The target is a surface energy of 0.578 J/m², with a tolerance of 0.006 J/m². There are 9 films that contain antimony to choose from. Each surface energy comes from an r2SCAN calculation in VASP.

Previously calculated values of the mean nearest-neighbour distance are shown below. Each row is one candidate.

| candidate | crystal structure | film | mean nearest-neighbour distance (Å) |
|---|---|---|---|
| GaSb(100) | I-4m2 | 13.6 Å | 2.80 |
| Ga2In2SbAs3(010) | Cm | 10.6 Å | 2.53 |
| InSb(110) | zinc blende | 9.2 Å | 2.83 |
| Ga2InSb3(010) | Imm2 | 13.5 Å | 2.68 |
| Na3Sb(110) | Fm-3m | 8.0 Å | 3.08 |
| Ga2InSbAs2(100) | Imm2 | 6.3 Å | 2.51 |
| NiSbS(001) | P2_13 | 5.9 Å | 2.34 |
| Ga3Sb2P(100) | Imm2 | 6.2 Å | 2.45 |
| Sn2SbBr(11-20) | P-6m2 | 4.3 Å | 2.91 |

For films that contain antimony, earlier data link mean nearest-neighbour distance and surface energy in opposite directions. A larger mean nearest-neighbour distance mostly comes with a lower surface energy. The search follows this link. The search starts with Ga2InSb3(010). The result is 0.527 J/m². This is too low. So a crystal with a smaller mean nearest-neighbour distance is next: Ga2In2SbAs3(010), with 2.53 Å. It gives 0.462 J/m². Ga2In2SbAs3(010) did not follow the tendency. Its result is further from the target. The mean nearest-neighbour distance is not the whole story, and the search goes on. Since the value falls short, I move to a smaller mean nearest-neighbour distance and choose Ga3Sb2P(100) (2.45 Å). The result is 0.642 J/m². A linear estimate from the last two results points to a mean nearest-neighbour distance near 2.48 Å. The closest remaining candidate is Ga2InSbAs2(100) (2.51 Å). Its result is 0.581 J/m². This matches the target of 0.578 J/m² within the tolerance. The search ends with this crystal.